Identifying a crystal with a target density among crystals of space group Amm2

We sought, among 10 crystals of space group Amm2, a crystal with a density of 4.443 g/cm³ to within 0.090 g/cm³. Candidates were calculated one after another with PBEsol using Quantum ESPRESSO.

The known values of the mean atomic mass for the candidates are given in the following table.

| candidate | mean atomic mass (u) |
|---|---|
| CaNb2PbO6 | 53 |
| RbNbSe3 | 83 |
| TiAl4Ni | 36 |
| B4PN3 | 15 |
| K3TaNb2B2O12 | 35 |
| GaIn3Sb3As | 107 |
| CsPbI3 | 144 |
| K2CuAuO4 | 50 |
| Al4PN3 | 23 |
| Ga4PN3 | 44 |

Earlier results establish a tendency within crystals of space group Amm2: those with a higher mean atomic mass mostly have a higher density. The candidates were chosen with this in mind.

1. We began with K2CuAuO4, for which the density is 4.595 g/cm³.
2. The value lies above the target. The next candidate, Ga4PN3, has a lower mean atomic mass of 44 u and gives 5.454 g/cm³.
3. Contrary to the rule of thumb, the result for Ga4PN3 moved away from the target, indicating that the mean atomic mass is not the only factor. Since the result is too high, B4PN3, whose mean atomic mass is lower at 15 u, was calculated next, giving 3.311 g/cm³.
4. A straight line through the two most recent results meets the target at a mean atomic mass near 30 u. The nearest remaining candidate, K3TaNb2B2O12 with 35 u, gives 4.419 g/cm³.

This crystal thus satisfies the target of 4.443 g/cm³ within the tolerance and is the one sought.